We want the band gap of NaCl (rock salt) to be 8.922 eV, within 0.040 eV, and vary the pressure to get there. The calculations use G0W0@PBE in VASP. Before these calculations, the structures had been relaxed with PBEsol. Possible runs are restricted to the settings 0, 2, 4, 6 and 8 GPa.

Run 1 is at 0 GPa. It gives 8.065 eV.

First run: extreme setting, value too low. Only the settings on one side remain, so 4 GPa comes next. Result: 8.556 eV.

That moved toward the target without reaching it. Going further, to 8 GPa, gives 8.942 eV.

With this, the target 8.922 eV is met within the tolerance. The search is complete.

Between the runs, an interpolation puts the exact value of 8.922 eV at about 7.79 GPa.